The task here is to find the thickness of a film with (110) faces that brings the band gap of AgGaS2 (I-42d) to 2.04 eV, with a tolerance of 0.04 eV. The answer comes from calculations with r2SCAN using VASP. These calculations start from structures that had been relaxed with PBEsol, not with the method used for the values themselves. Calculations are available only at the following settings: 4, 8, 12 and 16 Å.

A first run at 16 Å yields 1.91 eV.

Since the first run already sat at one end of the range of settings and its value was too low, the remaining candidates all lie on one side of it. Of these, 12 Å comes next, and it gives 2.05 eV. The result lies within the tolerance, so no further runs are needed.